Searching crystals of space group Imm2 for a target band gap

Calculations with PBE in GPAW, made for one candidate at a time, are to find which of 11 crystals of space group Imm2 has a band gap of 1.666 eV, within 0.070 eV. Before these calculations, the structures were relaxed with PBEsol. The candidates and their known mean atomic masses are as follows.

```
candidate    mean atomic mass (u)
Cd2HgSeS2                    94.8
Ge2N2O                       37.9
Au2SnSe3                    124.9
Rb2TiBr2Cl4                  57.8
CdHg2Se3                    125.1
ZrHfNbN3                     67.4
ZrHfNb2W2                   137.2
Al2GaAs2P                    50.8
AlGa2P3                      43.2
K2OsBr2Cl4                   63.3
Al2Ga3P5                     41.8
```

Earlier results for crystals of space group Imm2 show that those with a higher mean atomic mass mostly have a smaller band gap. This relation guides the choice among the candidates.

First, Au2SnSe3 is calculated. Its band gap comes out as 0.000 eV. Since the value is too low, K2OsBr2Cl4 is chosen next for its lower mean atomic mass of 63.3 u. It yields 0.000 eV. The value falls short of the target, so the search moves to a lower mean atomic mass, taking Ge2N2O (37.9 u). Its result is 2.758 eV. A linear estimate from the last two results places the target near a mean atomic mass of 48.0 u. The closest remaining candidate is Al2GaAs2P, at 50.8 u, which yields 1.473 eV. A straight line through the last two results puts the target at a mean atomic mass of about 48.9 u. Among the crystals left, AlGa2P3 comes nearest, with 43.2 u, and it gives 1.664 eV. This crystal meets the target, and the search ends after five runs.